Question: at what pressure is the mean nearest-neighbour distance of TiSi2 (Fddd) equal to 2.5042 Å, within 0.0030 Å? Method: PBEsol calculations with Quantum ESPRESSO. Keep in mind that runs can be done at 0, 4, 8, 12 and 16 GPa and nowhere in between.

We start at 0 GPa and get 2.5240 Å. So far the result is too high. We know that pressure usually brings the atoms closer together, so we move to 4 GPa and get 2.5061 Å. That is close enough to the target of 2.5042 Å, and we are done after two runs.